I wanted to find the biaxial strain in the (001) plane at which MgTaNbO6 (P4_2nm) has a minimum direct gap of 4.333 eV (tolerance 0.006 eV), so I ran GPAW with HSE06@PBE at several settings. The atomic positions and cells were taken from a prior PBEsol relaxation. Runs are possible only at 0, +0.75, +1.5 and +2.25 %.

At 0 %, the first result was 4.453 eV. The value from my first run was too high, and that run had used the last setting available in that direction. That left one side only, so I tried +1.5 % and got 4.367 eV. A linear estimate from the two latest runs gives about +2.09 %. The nearest available setting is +2.25 %, and there the result was 4.335 eV. This meets the target of 4.333 eV within the tolerance, and I ended the search after three runs.